The question is which biaxial strain in the (010) plane brings the density of InS (C2/m) to 5.304 g/cm³, within 0.010 g/cm³. Runs with PBE+D3(BJ) in VASP are used to find it. Runs could be carried out at 0, +1, +2 and +3 % and at no other setting.

Starting at +1 %, the calculation returns 5.226 g/cm³.

The last result was too low. The correction follows from the fact that stretching a crystal usually lowers its density. The next run was made at 0 %. This gave 5.297 g/cm³. This value is within the tolerance. The search ends after two runs.